**Selecting from crystals of space group P4/nmm by effective electron mass**

Which of 11 crystals of space group P4/nmm has an effective electron mass of 0.11 mₑ, within 0.02 mₑ? The effective electron mass is calculated for one candidate at a time with r2SCAN+rVV10 in the unnamed code.

Values of the band gap, known from earlier calculations, are listed for all candidates below.

```json
[
  {"candidate": "SrSnBr4", "band gap (eV)": 2.85},
  {"candidate": "MgSnSe2", "band gap (eV)": 0.49},
  {"candidate": "LaBiTe2O", "band gap (eV)": 0.68},
  {"candidate": "Pb2SeS", "band gap (eV)": 0.54},
  {"candidate": "MgSnS2", "band gap (eV)": 0.74},
  {"candidate": "ZnSnO2", "band gap (eV)": 1.45},
  {"candidate": "LaBiS2O", "band gap (eV)": 1.09},
  {"candidate": "SnPbCl4", "band gap (eV)": 2.10},
  {"candidate": "SnPbF4", "band gap (eV)": 3.63},
  {"candidate": "SnPbBr4", "band gap (eV)": 1.43},
  {"candidate": "NaAgSe", "band gap (eV)": 0.52}
]
```

Previous calculations on crystals of space group P4/nmm show that a larger effective electron mass is mostly found together with a larger band gap. The next candidate is chosen with this in mind.

1. Calculation begins with SnPbF4, which gives 0.65 mₑ.
2. Being too high, the last result points to a smaller band gap. LaBiTe2O, with 0.68 eV, is calculated next and gives 0.14 mₑ.
3. Drawing a straight line through the last two points gives a band gap of approximately 0.51 eV. Among the candidates not yet calculated, NaAgSe (0.52 eV) is nearest, and it gives 0.11 mₑ.

This candidate satisfies the target within the tolerance, which completes the search after three runs.